**The density of ZnSn4Se5 (I4/mmm) as a function of pressure: search for the target value**

Sought is the pressure at which ZnSn4Se5 (I4/mmm) has a density of 6.254 g/cm³, within 0.020 g/cm³. Calculations with r2SCAN in VASP are used. Calculations can be carried out only at 0, 1, 2 and 3 GPa.

Starting at 0 GPa, the result is 5.783 g/cm³. It is known that pressure raises the density. With the current value too low, 1 GPa was therefore chosen next, and 5.969 g/cm³ was obtained. A linear estimate from the last two runs puts the target near 2.5 GPa. At 3 GPa, the closest setting available, 6.245 g/cm³ is obtained. The search ends at 3 GPa, where 6.245 g/cm³ is obtained, meeting the target of 6.254 g/cm³ after three runs.